We search 11 aluminium vacancies in crystals that contain arsenic for a defect formation energy of 3.06 eV, within 0.10 eV, using MACE-MPA-0 calculations in MACE 0.3.16, one candidate after another.

From earlier calculations, the outward shift of the neighbours is already known for each candidate:

```
candidate	crystal structure	defect	mean outward shift of neighbours (Å)
Al4AsP3	Pm	Al vacancy (site 8 of 8), cell of 31 atoms	-0.2
AlIn2As3	I-4m2	Al vacancy, cell of 29 atoms	-0.1
Al2GaAs3	P3m1	Al vacancy (site 2 of 2), cell of 23 atoms	-0.2
Al4BAs5	R3m	Al vacancy (site 4 of 4), cell of 29 atoms	-0.3
Al4Sb2AsP	R3m	Al vacancy (next to 1 P and 3 Sb), cell of 31 atoms	-0.3
Al4Sb3As	Cm	Al vacancy (site 4 of 4), cell of 31 atoms	-0.3
Al4GaAs5	Imm2	Al vacancy (site 1 of 2), cell of 29 atoms	-0.2
Al6Sb3AsP2	Pmm2	Al vacancy (site 1 of 6), cell of 23 atoms	0.0
Al2GaSb2As	Cm	Al vacancy (site 1 of 4), cell of 23 atoms	-0.3
Al4Ga4AsP7	P3m1	Al vacancy (site 2 of 4), cell of 47 atoms	-0.1
Al3Sb2As	Imm2	Al vacancy (next to 1 As and 3 Sb), cell of 29 atoms	-0.3
```

To pick the next candidate, we use a trend seen in earlier results for aluminium vacancies in crystals that contain arsenic: a larger outward shift of the neighbours mostly comes with a higher defect formation energy.

The search begins with the Al vacancy in Al2GaAs3, whose defect formation energy is 3.36 eV. Since the result is too high, we pick a crystal with a smaller outward shift of the neighbours, namely the Al vacancy in Al4BAs5 (-0.3 Å), and get 3.10 eV. Here the search ends, since this is the crystal we wanted.